Among 12 crystals that contain scandium, one with a basal-plane Drude plasma energy of 3.61 eV to within 0.10 eV is sought. Candidates are calculated one after another, using PBEsol in Quantum ESPRESSO. The table below lists the volume per atom of each candidate, taken from earlier calculations.

| candidate | volume per atom (Å³) |
|---|---|
| ScBe5 (P6/mmm) | 10.241 |
| Sc2TiN3 (P-3m1) | 10.409 |
| Sc2N (I4_1/amd) | 15.508 |
| Sc2ZrN3 (P-3m1) | 11.344 |
| ScTe (NiAs type) | 24.521 |
| Sc2C (I4_1/amd) | 16.785 |
| Sc2SeS (R-3m) | 18.322 |
| ScIrSi3 (I4mm) | 16.033 |
| Sc2HfN3 (P-3m1) | 11.201 |
| Sc2PSe (R-3m) | 18.878 |
| Sc2TeSe (R-3m) | 21.950 |
| Sc2O (I4_1/amd) | 15.103 |

For crystals that contain scandium, earlier results indicate that the basal-plane Drude plasma energy is mostly lower where the volume per atom is larger. This trend is used to select the next candidate.

The first candidate is Sc2ZrN3, with a calculated basal-plane Drude plasma energy of 5.51 eV. This is above the target, so a crystal with a larger volume per atom is taken next: Sc2SeS, with a volume per atom of 18.322 Å³. It gives 4.56 eV. As the result lies above the target, Sc2TeSe is chosen next for its larger volume per atom of 21.950 Å³. It yields 3.58 eV. The result agrees with the target of 3.61 eV within the tolerance, and this crystal is therefore the one that was sought.